BaSrZr2O6 (P4/mmm): setting the volume per atom by biaxial strain in the (001) plane

Calculations with PBEsol, run in Quantum ESPRESSO 7.5, are used to find the biaxial strain in the (001) plane at which BaSrZr2O6 (P4/mmm) has a volume per atom of 14.06 Å³ to within 0.03 Å³. The available settings are limited to -1.5, -0.75, 0, +0.75 and +1.5 %.

A first run at −0.75 % yields 14.21 Å³.

The value so far is too high. Since stretching a crystal usually gives it more volume, the next setting is −1.5 %, which gives 14.05 Å³. This is within the tolerance, so the search ends.